The question here is at which thickness of a film with (110) faces the mean nearest-neighbour distance of FeNi (P4/mmm) reaches 2.4949 Å, within 0.0001 Å. Calculations with EAM in LAMMPS answer it. Keep in mind that we can only run the calculations at 3.5, 5.2, 7 and 8.7 Å, so the answer has to be one of those settings.

At 8.7 Å, the starting point, the result is 2.4980 Å.

Starting at an extreme setting has a useful consequence here: the value was too high, so every remaining candidate lies on the same side. The next run used 5.2 Å and returned 2.4949 Å. This one is on target. With 5.2 Å, the value comes out at 2.4949 Å, after two runs in total.